### Selecting from crystals of space group Amm2 by effective electron mass

Runs with r2SCAN in VASP are used to find a crystal with an effective electron mass of 0.28 mₑ, within 0.04 mₑ. There are 13 crystals of space group Amm2 to choose from, and they are calculated one at a time. These calculations start from structures relaxed with PBEsol. The following table gives the band gap of each candidate. The values come from earlier calculations.

```
candidate   band gap (eV)
ZrHfPb2O6            2.62
SrHf2PbO6            3.94
SrHf2PbS6            1.34
Ag5S4NCl2            0.75
ZrSnPb2O6            2.76
Li4SiPCN3            1.71
KHf2BiO6             4.07
Sr2HfTiO6            3.09
KSn2BiO6             2.05
In2BrCl              0.92
NbTlPb2O6            1.63
Ca4SbPO              1.36
SrCa3Zn2N4           0.98
```

Among crystals of space group Amm2, a larger band gap mostly goes with a larger effective electron mass. The search uses this to pick candidates. The search starts with NbTlPb2O6. The result is 0.50 mₑ. The value is above the target. The next candidate should have a smaller band gap. SrHf2PbS6 has 1.34 eV, and it gives 0.43 mₑ. The target is lower than this. A smaller band gap is needed. SrCa3Zn2N4, with 0.98 eV, yields 1.26 mₑ. Contrary to the rule of thumb, SrCa3Zn2N4 moved the result away from the target. Other factors besides the band gap play a part. The search goes on from here. Being too high, this calls for a candidate with a band gap that is smaller. Ag5S4NCl2, at 0.75 eV, gives 0.32 mₑ. The target of 0.28 mₑ is reached within the tolerance. This crystal is the answer, found after four runs.